The question is which biaxial strain in the (0001) plane gives SiO2 (P3_221) a band gap of 5.688 eV, allowing 0.008 eV. It is settled by PBE calculations in VASP. The data cover the settings -0.8, 0, +0.8 and +1.6 % and no others.

The first run, at -0.8 %, gives 5.710 eV.
Too high a value at the very first setting, which lies at one end of the range, leaves settings on one side only. Of these, +0.8 % is tried next and gives 5.630 eV.
Drawing a straight line through the two latest results puts the target near -0.36 %. At 0 %, the nearest setting, the result is 5.671 eV.
Settings -0.8 % and 0 % sit next to each other, and their results enclose 5.688 eV without either falling within the tolerance. Closest is 0 %, giving 5.671 eV. A linear estimate puts the target at about -0.35 %.

The runs described above are listed below in the order in which they were made.

| strain (%) | band gap (eV) |
|---|---|
| -0.8 | 5.710 |
| 0.8 | 5.630 |
| 0 | 5.671 |